In this part we want to find which of 11 crystals that contain hafnium has a band gap of 0.372 eV, within 0.030 eV. The band gap is calculated for one candidate at a time with LDA in GPAW with local orbitals. We did not relax the structures in this step. They had already been relaxed with r2SCAN+D3(BJ). We already have the mean atomic mass for all candidates. It is given in the following table.

```
candidate   structure  mean atomic mass (u)
Hf2Se3S            Pm                   104
Hf2SnS6          C2/m                    74
Hf2TiSe6         C2/m                    98
HfTaSe4         P-3m1                   113
HfSe2       CdI2 type                   112
Hf2TiS6          C2/m                    66
HfNbTe4          P2/m                   130
ZrHfCl8            P2                    55
HfSnS4          P-3m1                    71
HfTiSe2S2        P2/m                    75
Hf2Sn2SeS7       P3m1                    75
```

For crystals that contain hafnium, a higher mean atomic mass usually goes along with a smaller band gap, based on earlier results. This helped us choose the next candidate. We started with HfTiSe2S2, which gives 0.000 eV. The value is below the target, so we picked Hf2TiS6, which has a lower mean atomic mass (66 u). Its result is 0.356 eV. Hf2TiS6 gives 0.356 eV, which meets the target. Altogether this took two runs.